Controlling the Debye temperature of Ca3AsBr3 (Pm-3m) through the share of Ca replaced by Sr

The aim was to find the share of Ca replaced by Sr at which the Debye temperature of Ca3AsBr3 (Pm-3m) reached 231.80 K within 3.00 K. This was determined from r2SCAN calculations in GPAW 26.7.0. The grid of settings comprised 0, 33.3, 66.7 and 100 % only.

The search began at 33.3 %, where the value was 266.15 K.

The value was too high. To establish which way to proceed, a second run was carried out at 0 %, with the result 289.03 K.

The value had moved away from the target, so the search was reversed and continued at 100 %, giving 232.80 K.

The value was within the tolerance, and the search was complete after three runs.